Biaxial strain in the (0001) plane needed for a chosen maximum zone-centre phonon frequency without LO shift in NiSb (NiAs type)

I want the biaxial strain in the (0001) plane at which the maximum zone-centre phonon frequency without LO shift of NiSb (NiAs type) reaches 269.0 cm⁻¹, within 0.9 cm⁻¹. I calculate it with PBEsol in VASP 6.6.1. Only -1, 0, +1 and +2 % can be computed, so I stay with those.

At 0 % the result is 262.6 cm⁻¹. That is below the target. I cannot yet tell the direction, so I run +2 % as well. Result: 274.1 cm⁻¹. A linear estimate gives about +1.1 %. I take +1 %, the nearest setting, and get 268.6 cm⁻¹. This is close enough to 269.0 cm⁻¹. The search ends after three runs.

All runs described above are listed below in the order I made them.

| strain (%) | max. phonon at Γ, no LO shift (cm⁻¹) |
|---|---|
| 0 | 262.6 |
| 2 | 274.1 |
| 1 | 268.6 |